Matching a desired transverse speed of sound within a set of crystals of space group R-3m

Which of 12 crystals of space group R-3m has a transverse speed of sound of 3.52 km/s, within 0.10 km/s? We answer this by calculating candidates one by one with MACE-MPA-0+D3(BJ) in MACE.

The following table gives the known mean atomic mass for every candidate.

| candidate | mean atomic mass (u) |
|---|---|
| Zn3CdO4 | 47 |
| SiGe5N8 | 36 |
| ScZn2Ga3O8 | 37 |
| HfSi5N8 | 31 |
| LuAl2CNO | 45 |
| Si4BiSb3O14 | 41 |
| YSc2In2N5 | 48 |
| KYS2 | 48 |
| Zn2AlGa3O8 | 35 |
| Y2AlIn2N5 | 50 |
| NaLaTe2 | 104 |
| LiInS2 | 46 |

In earlier results for crystals of space group R-3m, the mean atomic mass and the transverse speed of sound mostly move in opposite directions, those with a higher mean atomic mass having a lower transverse speed of sound. We follow this trend in choosing.

1. A first calculation for Si4BiSb3O14 yields a transverse speed of sound of 3.63 km/s.
2. The result is too high. Following the rule of thumb, we pick LuAl2CNO, which has a higher mean atomic mass of 45 u, and obtain 4.33 km/s.
3. With LuAl2CNO the result moved away from the target, so the mean atomic mass does not account for everything. Being above the target, this points to a higher mean atomic mass, so we try Y2AlIn2N5 at 50 u. It yields 3.58 km/s.

This is the crystal that was sought, so the search ends here.